Finding the number of layers that gives PbI2 (P6_3mc) the wanted band gap

At which number of layers does the band gap of PbI2 (P6_3mc) reach 3.091 eV, within 0.020 eV? I answer this question with HSE06@PBE calculations in GPAW. For the structures themselves I relied on a prior relaxation with PBE+D3(BJ). I can only run the calculation at the following settings: 1, 2, 3 and 4 layers.

A run at 1 layer comes first, and it yields 3.261 eV.

Since I began at an extreme setting and the value was too high, every remaining candidate lies on one side of it. I therefore move to 3 layers and obtain 2.964 eV.

With the target caught between 1 layer and 3 layers, the next run is at 2 layers, which gives 3.086 eV.

This result lies within the tolerance of the target value, so no further run is needed.